Using VASP with r2SCAN, a series of runs for MgGeN2 (R3m) was made to locate the biaxial strain in the (0001) plane that gives a minimum direct gap of 0.69 eV to within 0.03 eV. Before these calculations, the structures had been relaxed with PBEsol. Runs are restricted to -2.4, -1.2, 0, +1.2 and +2.4 %.

At 0 %, the initial value is 0.57 eV. A second run at -2.4 % is needed, since the first value lies below the target and says nothing about the direction. It returns 0.81 eV. Joining the last two runs by a straight line gives an estimate of about -1.2 %, and the closest setting that can be used, -1.2 %, gives 0.69 eV. That is close enough to 0.69 eV, and the search concludes after three runs.